# Crystals of space group Cm screened for a target formation energy

Target: formation energy of -1.980 eV/atom, within 0.080 eV/atom, among 11 crystals of space group Cm. Method PBE, program unnamed, one candidate per run. For reference, the volume per atom of each candidate, known from previous calculations, is tabulated here.

```
candidate      volume per atom (Å³)
Ca2ZnCdO4                      15.6
Zn3CdTe2SeS                    27.0
TaNb3AsP3                      16.4
Al3In3Bi3AsP2                  30.2
LaScTa2S8                      24.6
GePb4Te2Se3                    31.3
Ce2TaPO8                       12.5
Al2Ga3InN6                     12.0
HfGe2SnO8                      12.5
Ga3InP4                        22.2
AlIn3Sb4                       34.8
```

Previous results show that, for crystals of space group Cm, the volumes per atom and formation energies mostly rise together: a larger volume per atom goes with a higher formation energy. The choice was made accordingly.

1. For Ga3InP4, taken first, the formation energy is found to be -0.353 eV/atom.
2. Above target, hence a candidate with a smaller volume per atom: Ce2TaPO8 (volume per atom 12.5 Å³) gives -2.757 eV/atom.
3. A straight line through the last two results puts the target at a volume per atom of about 15.6 Å³. Of those left, Ca2ZnCdO4 comes nearest (15.6 Å³) and gives -2.005 eV/atom.

This crystal is the one sought, and the search ends here.